## The minimum direct gap of crystals with the zinc-blende structure: selection of a crystal with the wanted value

From 10 crystals with the zinc-blende structure, a crystal with a minimum direct gap of 7.5 eV, within 0.2 eV, is to be found. Candidates are calculated singly with WC in SIESTA.

Values of volume per atom already calculated for the candidates are collected in the following table.

```
candidate	volume per atom (Å³)
HfC	15.6
BSb	18.2
BAs	13.9
MgO	12.2
BeO	6.9
GaN	11.5
AlP	20.8
BP	11.7
SiC	10.5
BN	6.0
```

Among crystals with the zinc-blende structure, a larger volume per atom has mostly been found together with a smaller minimum direct gap in earlier calculations, and the search is guided accordingly.

The search starts with BAs, for which 3.3 eV is obtained. Too low. A smaller volume per atom is chosen next, that of BN (6.0 Å³), which yields 8.8 eV. A linear estimate from the last two results places the target near a volume per atom of 7.9 Å³. The closest remaining candidate, BeO at 6.9 Å³, yields 7.4 eV. This crystal is therefore the one that was sought, and the search ends.